**Control of the volume per atom of Ga3AsP2 (P3m1) by biaxial strain in the (0001) plane**

The target is a volume per atom of 20.505 Å³ ± 0.050 Å³ for Ga3AsP2 (P3m1). The required biaxial strain in the (0001) plane is found from PBEsol runs in Quantum ESPRESSO 7.5. Calculations are available only at -2.25, -1.5, -0.75 and 0 %.

We begin at 0 % and obtain 20.903 Å³. The current value is too high, and stretching a crystal usually gives it more volume. The search therefore moves to −1.5 %, with 20.417 Å³. The target lies between the results at −1.5 % and 0 %, so −0.75 % is tried next. It gives 20.659 Å³. No setting meets the target of 20.505 Å³. It lies between the results for the neighbours −1.5 % and −0.75 %, both outside tolerance. −1.5 % comes closest, at 20.417 Å³, and a straight line between the two gives about −1.23 %.